Matching a prescribed density of states near the Fermi level within a set of films that contain tungsten

The aim is a density of states near the Fermi level of 0.555 states/eV per atom (within 0.030 states/eV per atom) among 12 films that contain tungsten. PBEsol calculations in VASP treat one candidate at a time. The table below lists the mean nearest-neighbour distance of each candidate, known from earlier calculations.

```
candidate      crystal structure                     film  mean nearest-neighbour distance (Å)
TiW6(110)                   C2/m                   13.0 Å                                2.639
WSiC2(11-20)                 R3m                    7.7 Å                                1.888
TaVWSi6(110)                I4mm                    4.5 Å                                2.495
WP(100)                   I4_1md                    4.8 Å                                2.389
W3Si4Ge2(001)               C2/m                   18.0 Å                                2.568
CoWMo(001)                     –  13 Å, Co at the surface                                2.514
Ta2W(100)                   Fmmm                    4.8 Å                                2.627
Rb2WCl6(111)               Fm-3m                   17.0 Å                                2.601
WMo2(10-10)            CdI2 type                   15.4 Å                                2.628
WO2(001)                  rutile                    5.3 Å                                1.907
TaWN2(11-20)               P-6m2                    8.7 Å                                2.112
ZrWSi2(010)               Pmc2_1                   14.9 Å                                2.514
```

For films that contain tungsten, earlier results show that a larger mean nearest-neighbour distance mostly goes with a higher density of states near the Fermi level. This trend guides the choice of the next candidate.

We begin with TiW6(110), obtaining 0.718 states/eV per atom. Since the value is too high, TaVWSi6(110) is tried next, having a smaller mean nearest-neighbour distance of 2.495 Å. It yields 0.663 states/eV per atom. Next is WP(100), whose mean nearest-neighbour distance of 2.389 Å is smaller. Its result is 0.545 states/eV per atom. This crystal is the one sought, and the search ends after three runs.